**Selecting among crystals of space group I4/mmm by their band gap**

We searched 9 crystals of space group I4/mmm for a band gap of 3.995 eV (within 0.200 eV). The band gap of each candidate was computed in turn with rMGGAC in VASP. The crystal structures had been relaxed with r2SCAN before these calculations. The mean atomic mass is already known for every candidate and is listed below.

```
candidate,mean atomic mass (u)
Ba2SiO4,52
Ba2GeO4,59
Ba2SnO4,65
Ba2HfO4,74
LiPt8,174
CaO2,24
LiAu8,176
Ba2PbO4,78
Ba2ZrO4,61
```

In earlier results for crystals of space group I4/mmm, candidates with a higher mean atomic mass mostly had a smaller band gap, so we let the mean atomic mass steer the search.

We begin with Ba2SiO4, whose band gap comes out at 3.539 eV.

The result falls short of the target, which points to a lower mean atomic mass. We therefore take CaO2 (24 u) and obtain 3.897 eV.

This is close enough to 3.995 eV to satisfy the tolerance, and we take this crystal as the result.